For HfWO5 (Pmn2_1), the pressure giving a lattice parameter b of 3.9256 Å within 0.0070 Å is located by calculations with PBE in VASP 6.6.1. Runs can be performed at 0, 4, 8 and 16 GPa, and at no other setting.

Run 1 is made at 0 GPa and gives 3.9469 Å. It is known that pressure usually shortens the lattice parameters. As the value was too high, the search moved to 4 GPa, and the result was 3.9115 Å. The target of 3.9256 Å falls between the results for 0 GPa and 4 GPa, which are neighbouring settings. Both results miss it by more than the tolerance. The nearest is 4 GPa, which gives 3.9115 Å. On a straight line between the two, the target corresponds to roughly 2.4 GPa.